In this protocol the estimated Vickers hardness of 10 crystals of three elements is calculated one crystal after the other with PET-MAD-S 1.6+D3(BJ) in UPET until one of them reaches 10.17 GPa within 0.10 GPa. The table below gives, for each candidate, the bulk modulus obtained in earlier calculations.

| candidate | structure | bulk modulus (GPa) |
|---|---|---|
| Ga5Sb2P3 | R3m | 66.52 |
| Al5Sb4As | I-4 | 55.22 |
| AlGa2As3 | Cmc2_1 | 69.53 |
| GaInSb2 | P-4m2 | 46.18 |
| Si3Sn3N8 | P-6 | 133.34 |
| AlIn6As7 | R3m | 59.79 |
| Al4As3P | P-43m | 72.54 |
| GaInSb2 | P3m1 | 46.19 |
| In3AsP2 | Cm | 63.85 |
| Al5As3P2 | Imm2 | 73.93 |

Among crystals of three elements, a higher bulk modulus has in earlier results mostly gone together with a higher estimated Vickers hardness. The search uses this to decide which candidate to try. The first candidate is Al4As3P, for which the estimated Vickers hardness comes out as 6.37 GPa. Because the last result is too low, we move to Si3Sn3N8, whose bulk modulus of 133.34 GPa is higher. The calculation yields 10.17 GPa. That agrees with the target of 10.17 GPa closely enough, so this is the crystal in question, and the search stops.